# Density of AlInAs2 (R3m) as a function of strain along [0001] under uniaxial stress

For AlInAs2 (R3m), we searched for the strain along [0001] under uniaxial stress at which the density equals 4.73 g/cm³ to within 0.01 g/cm³, using PBE+D4 as implemented in CP2K. Only the settings -3.6, -2.4, -1.2 and 0 % are accessible in these calculations.

The search begins at 0 %, with a result of 4.71 g/cm³.

Our value is too low. We know that stretching a crystal usually lowers its density, so the next setting to try is -1.2 %, and it yields 4.74 g/cm³. With this, the target of 4.73 g/cm³ is met within the tolerance, and the search is finished after two runs.